The aim was to identify the strain along [001] under uniaxial stress at which GeS (Pnma) has a uniaxial stress of 0.326 GPa, within 0.040 GPa. To this end, rVV10 calculations were carried out with the unnamed code. The search is limited to the values -1.6, -0.8, +0.8 and +1.6 %, at which calculations can be performed.

A first run at −1.6 % gave −0.368 GPa. The value obtained so far was too low. Since more stretching needs more tensile stress, the search moved to +0.8 %, which gave 0.170 GPa. A linear estimate from the previous two runs suggests +1.50 %. Accordingly, +1.6 % was chosen as the nearest available setting, yielding 0.337 GPa. The deviation from the target of 0.326 GPa is smaller than the tolerance, and the search was stopped at this point.

All runs described above are listed in the following table in the order in which they were performed.

```
strain (%)  uniaxial stress (GPa)
−1.6                       −0.368
0.8                         0.170
1.6                         0.337
```